## Setting the mean nearest-neighbour distance of ZrTiS4 (P-3m1) by means of the biaxial strain in the (0001) plane

This section determines the biaxial strain in the (0001) plane at which ZrTiS4 (P-3m1) has a mean nearest-neighbour distance of 2.5117 Å, to within 0.0010 Å, using SevenNet-0+D3(BJ) calculations in SevenNet 0.13.0. I could run the calculations only at the following settings: 0, +1, +2 and +3 %.

The starting point was 0 %, where the value came out as 2.4912 Å. The last result was too low, and because stretching a crystal usually moves its atoms apart, the following run used +2 %. It returned 2.5049 Å.

A linear estimate from the last two results puts the target near +3.0 %. I used the closest available setting, +3 %, which gave 2.5121 Å. The result meets the target of 2.5117 Å within the tolerance, which ended the search after three runs.